**Targeting a given elastic constant C13 within crystals of space group P4/mmm**

The candidates are 12 crystals of space group P4/mmm, and the target is an elastic constant C13 of 170.0 GPa, within 7.0 GPa. Calculations with PET-OMAD-S in UPET 0.3.1 treat them one at a time. Values of the formation energy, known from earlier calculations, are given for each candidate in the table below.

<table>
<tr><th>candidate</th><th>formation energy (eV/atom)</th></tr>
<tr><td>CdCu2Ag</td><td>0.0599</td></tr>
<tr><td>Na5ICl4</td><td>-1.5601</td></tr>
<tr><td>Cs2ScCuBr6</td><td>-1.5494</td></tr>
<tr><td>GaPt6Sb</td><td>-0.3271</td></tr>
<tr><td>AgIr3</td><td>0.1810</td></tr>
<tr><td>AlAg</td><td>-0.0326</td></tr>
<tr><td>Cs2SnPbBrCl5</td><td>-1.4858</td></tr>
<tr><td>Ti5Ru4W</td><td>-0.5919</td></tr>
<tr><td>PdPt</td><td>-0.0418</td></tr>
<tr><td>Al7In</td><td>0.0728</td></tr>
<tr><td>Li6MgZn</td><td>-0.0466</td></tr>
<tr><td>NaLiLa2Se4</td><td>-1.6067</td></tr>
</table>

The choice is guided by earlier results for crystals of space group P4/mmm: in these, a higher formation energy mostly comes with a higher elastic constant C13.

1. Calculation starts with Na5ICl4, whose elastic constant C13 comes out at 3.9 GPa.
2. The value is too low, which points to a higher formation energy. The next candidate, Al7In at 0.0728 eV/atom, gives 60.6 GPa.
3. Since the result falls short of the target, the next choice is AgIr3, whose formation energy of 0.1810 eV/atom is higher. It yields 175.0 GPa.

With this result the crystal sought is found, and no further candidates are examined.